**Target density of HfMoO5 (Pmn2_1): search over pressure**

At which pressure does the density of HfMoO5 (Pmn2_1) reach 6.19 g/cm³, within 0.01 g/cm³? This is determined by calculations with PBEsol in VASP. No settings other than 0, 2, 4 and 6 GPa were considered in the calculations.

The search is started at 0 GPa, where 5.98 g/cm³ is obtained. The next run used 2 GPa, which gave 6.05 g/cm³. This setting was chosen on the side indicated by physics, since pressure raises the density and the preceding value was too low.

A linear estimate through the last two results gives about 6.0 GPa. The closest available setting, 6 GPa, is used next and yields 6.19 g/cm³. This value lies within the tolerance, so the search was concluded after three runs.